The question here is at which biaxial strain in its plane the maximum zone-centre phonon frequency without LO shift of BN (single layer) reaches 1262.7 cm⁻¹, within 6.0 cm⁻¹. We answer it with PBE calculations in Quantum ESPRESSO. The set of settings that can be run is fixed to 0, +0.75, +1.5 and +2.25 %.

Our first setting is 0 %, which gives 1344.7 cm⁻¹.
With the first run at the end of the range already too high, every remaining candidate lies on one side. The workflow picks +1.5 % and obtains 1262.7 cm⁻¹.
That is close enough to 1262.7 cm⁻¹, and the search ends after two runs.